### On the biaxial strain in the (010) plane at which Pd5IrSi2Ge (Amm2) attains a set volume per atom

At which biaxial strain in the (010) plane does the volume per atom of Pd5IrSi2Ge (Amm2) come to 14.42 Å³, within 0.03 Å³? Calculations with r2SCAN, run in VASP, are used to answer this. The available settings are limited to -3, -1.5, 0, +1.5 and +3 %.

At 0 %, the first result is 14.68 Å³. The value so far is too high. Since stretching a crystal usually gives it more volume, −3 % was run next. It gave 14.42 Å³. This is within the tolerance of the target, and the search ends.